Finding the biaxial strain in the (001) plane that gives FeCoNiPt (Pmmm) a chosen volume per atom

At which biaxial strain in the (001) plane does FeCoNiPt (Pmmm) reach a volume per atom of 12.50 Å³, within 0.02 Å³? We determine this by PET-OMat-S calculations with UPET 0.3.1. For this question, only the settings -1, 0, +1 and +2 % are open to us in the runs.

The first run, at 0 %, gives 12.39 Å³. Known from physics: stretching a crystal usually gives it more volume. With the current value too low, the search moves to +1 % and obtains 12.51 Å³. The result is within the tolerance, which completes the search. In total we made two runs. An interpolation between the runs places the exact value of 12.50 Å³ at about +0.92 %.